## Tuning the lattice parameter a of CeO2 (fluorite) by share of Ce replaced by Hf

For CeO2 (fluorite), the share of Ce replaced by Hf is varied until the lattice parameter a is 5.0454 Å within 0.0200 Å. All runs use r2SCAN in VASP. Runs are possible only at the following settings: 0, 25, 50, 75 and 100 %.

At 0 % the result is 5.4350 Å. Run one, at the limit of the range, gave too high a value, which leaves the settings on one side. Of these, 25 % is next and yields 5.3362 Å.

By a straight line through the last two runs, the target lies near 99 %. At 100 %, the nearest available setting, the result is 5.0336 Å. The target is met at 100 % with 5.0336 Å, after three runs.